For BeO (P4_2/mnm), the strain along [110] under uniaxial stress is sought at which the transverse strain equals 0.325 % to within 0.040 %. The runs use LDA in VASP 6.6.1. Calculations can be done at -2, -1, +1 and +2 % and at no other setting.

The search begins at +1 %, with a result of -0.195 %. It is known that a crystal that is stretched in one direction usually shrinks across it. With the current value too low, the search continues at -1 %, which yields 0.202 %. A straight line through the last two runs reaches the target at about -1.6 %. The nearest setting available is -2 %, which gives 0.411 %. No available setting meets the target. The target of 0.325 % falls between the results of the neighbours -2 % and -1 %, neither of which is close enough, and the nearer one is -2 % at 0.411 %. Linear interpolation places the target at about -1.6 %.